Which of 14 crystals that contain tin has a volume per atom of 27.5 Å³, within 0.6 Å³? We calculate the volume per atom with PBE in VASP, one candidate at a time. For every candidate, the mean atomic mass is known in advance. Here are the values:

```
candidate  structure  mean atomic mass (u)
SnH2           Fm-3m                  40.2
SiSn5          F-43m                 103.6
Zn2SnN        P6/mmm                  65.9
Mo2Sn3         Pm-3m                 109.6
Si2Sn5        I4/mmm                  92.8
Ca2Sn2N         R-3m                  66.3
SnSe2       P4_2/mnm                  92.2
MnSn3          Fm-3m                 102.8
Sn4Se3         Pm-3m                 101.7
Sn3Se2S        P-3m1                  91.0
SnC2           P-6m2                  47.6
Sn2Sb3Te        P4mm                 121.7
CaSn2         I4/mmm                  92.5
ZnSn2N2       I4/mmm                  66.2
```

Earlier results for crystals that contain tin show that those with a higher mean atomic mass mostly have a larger volume per atom. We use this to guide the choice.

1. Starting with MnSn3, we get a volume per atom of 21.9 Å³.
2. The value is too low, so we choose Mo2Sn3, which has a higher mean atomic mass of 109.6 u. The calculation gives 27.2 Å³.

This lies within the tolerance of the target, so we have found our crystal.